# Finding the strain along [100] under uniaxial stress at which NbW2Mo (Pm) reaches a given volume per atom

Consider NbW2Mo (Pm). Calculations with r2SCAN in VASP 6.6.1 are used to find the strain along [100] under uniaxial stress at which its volume per atom equals 16.265 Å³, to within 0.006 Å³. Only the settings -0.75, 0, +0.75 and +1.5 % are open to calculation, so the search proceeds over this list alone.

A first calculation at +0.75 % yields 16.340 Å³. At this stage the value is too high. It is known that stretching a crystal usually gives it more volume, and so the setting −0.75 % should bring the value closer to the target. The run gives 16.263 Å³. The result lies within the tolerance, and the search for 16.265 Å³ is complete after two runs.